Which of 11 crystals of space group Pm has a maximum zone-centre phonon frequency without LO shift of 368 cm⁻¹, within 30 cm⁻¹? The maximum zone-centre phonon frequency without LO shift is calculated for one candidate at a time, with PBEsol in VASP.

The following table gives the volume per atom of the candidates, as obtained in earlier calculations.

```
candidate   volume per atom (Å³)
RbNaH2O2                    15.7
CsRbGe2I6                   41.8
CsRbGe2Br6                  35.5
Zn3CdSeS3                   21.3
GeSnTe2                     28.7
CsRbGe2Cl6                  31.7
MgZn2CdS4                   21.4
Al4AsP3                     21.0
Al8SbAs7                    23.6
Mg4CdHgAs4                  21.4
ZrMoO5                      13.5
```

Since earlier results for crystals of space group Pm show that a larger volume per atom mostly comes with a lower maximum zone-centre phonon frequency without LO shift, the candidates are chosen with this in mind.

Starting with CsRbGe2I6, the maximum zone-centre phonon frequency without LO shift is found to be 184 cm⁻¹. Too low. We move to a smaller volume per atom and take CsRbGe2Br6, whose volume per atom is 35.5 Å³. The result is 220 cm⁻¹. The value is below the target, which points to a smaller volume per atom. Accordingly, GeSnTe2 (volume per atom 28.7 Å³) is calculated and gives 123 cm⁻¹. This departs from the rule of thumb: GeSnTe2 lies further from the target. The volume per atom is thus not the only factor, and the search proceeds. Since the value lies below the target, Al8SbAs7 follows, with its smaller volume per atom of 23.6 Å³. It yields 370 cm⁻¹. Since this is within the tolerance, this crystal is the one that was looked for.